Finding a target mean nearest-neighbour distance among crystals of space group Imm2

Calculations with PBEsol in VASP are used to identify which of 15 crystals of space group Imm2 has a mean nearest-neighbour distance of 2.555 Å, to within 0.050 Å. They are done one candidate at a time. The following table gives the known mean atomic mass of every candidate.

| candidate | mean atomic mass (u) |
|---|---|
| SnPb2Te2Se | 145 |
| AlGa2N3 | 35 |
| InAgBi | 144 |
| NaLiC2 | 13 |
| Ga3SbAsP | 73 |
| CoNi2Pt2 | 113 |
| Zr2TaRuO8 | 49 |
| Cd3Te2S | 104 |
| TiTaAl8Co2 | 47 |
| KCuSbO3 | 45 |
| Mg2Zn2SiGeO8 | 29 |
| NbIr2RuO8 | 59 |
| Al2GaSb3 | 81 |
| TaNb3P4 | 73 |
| YGa3InN5 | 48 |

The choice is guided by earlier results for crystals of space group Imm2, which show that those with a higher mean atomic mass mostly have a larger mean nearest-neighbour distance.

Starting with Al2GaSb3, the mean nearest-neighbour distance is found to be 2.656 Å. Since the value lies above the target, TaNb3P4 follows, with its lower mean atomic mass of 73 u. It yields 2.521 Å. With this value the target of 2.555 Å is met within the tolerance, and this crystal is taken as the one sought.